The aim is to find, among 11 crystals that contain scandium, a crystal whose formation energy is -1.2677 eV/atom, to within 0.0600 eV/atom. Candidates are calculated one after the other using MACE-MPA-0 in MACE.

Here are the candidates together with their mean nearest-neighbour distance, as found in earlier calculations.

<table>
<tr><th>candidate</th><th>mean nearest-neighbour distance (Å)</th></tr>
<tr><td>Y2ScInO6 (R3)</td><td>2.15</td></tr>
<tr><td>Sc2ZrAs2SeS (Pmmm)</td><td>2.65</td></tr>
<tr><td>ScBiSeO2 (Cmcm)</td><td>2.35</td></tr>
<tr><td>Sc2Zn2GaInO8 (Cm)</td><td>2.02</td></tr>
<tr><td>Sc4Ga2Ge3O15 (Cc)</td><td>1.87</td></tr>
<tr><td>ScAl2CNO (R-3m)</td><td>1.97</td></tr>
<tr><td>YScN2 (P4/mmm)</td><td>2.36</td></tr>
<tr><td>LaScO3 (P2/m)</td><td>2.20</td></tr>
<tr><td>ScS (rock salt)</td><td>2.60</td></tr>
<tr><td>Sc5InN6 (C2/m)</td><td>2.24</td></tr>
<tr><td>Lu2Sc3N5 (Immm)</td><td>2.29</td></tr>
</table>

For crystals that contain scandium, earlier results point to a simple pattern: the mean nearest-neighbour distance and the formation energy tend to rise together. A larger mean nearest-neighbour distance mostly means a higher formation energy, and the choice follows from that.

The search starts with Sc2Zn2GaInO8, which gives -2.3245 eV/atom.

That is below the target. Next comes YScN2, with a larger mean nearest-neighbour distance of 2.36 Å, and it gives -1.7652 eV/atom.

The value falls short, so the search turns to ScS, whose mean nearest-neighbour distance is larger at 2.60 Å. Its result is -1.8784 eV/atom.

With ScS, the result went the wrong way. The mean nearest-neighbour distance alone does not decide the outcome, and the search carries on. Since the result is below the target, a crystal with a larger mean nearest-neighbour distance comes next. Sc2ZrAs2SeS, at 2.65 Å, gives -1.2666 eV/atom.

This crystal is within the tolerance, and the search is complete.